## Searching crystals of space group Pm-3n for a chosen lattice parameter a

Using PET-OMAD-S in UPET 0.3.1, we calculate the lattice parameter a of 10 crystals of space group Pm-3n one at a time until one reaches 4.711 Å, within 0.030 Å.

The known mean atomic mass of each candidate is shown below.

| candidate | mean atomic mass (u) |
|---|---|
| Zr3Au | 118 |
| V3Ga | 56 |
| Cr3Si | 46 |
| Mo3Sn | 102 |
| Mo3Si | 79 |
| V3Co | 53 |
| Zr3Sn | 98 |
| TaW3 | 183 |
| Hf3Ge | 152 |
| W3Si | 145 |

For crystals of space group Pm-3n, earlier results indicate that the lattice parameter a is mostly larger where the mean atomic mass is higher. This relation helps in choosing which candidate to try. Starting with W3Si, we obtain a lattice parameter a of 4.902 Å. This is too high, so a crystal with a lower mean atomic mass is chosen next: Mo3Sn, with a mean atomic mass of 102 u. It gives 5.061 Å. Against the guiding tendency, Mo3Sn ends up further from the target, a reminder that the mean atomic mass is not all that counts. We carry on. As the value is too high, the next candidate should have a lower mean atomic mass. For V3Ga, with 56 u, the calculation gives 4.721 Å. The search thus ends with this crystal, which matches the target of 4.711 Å within the tolerance. In total it took three runs.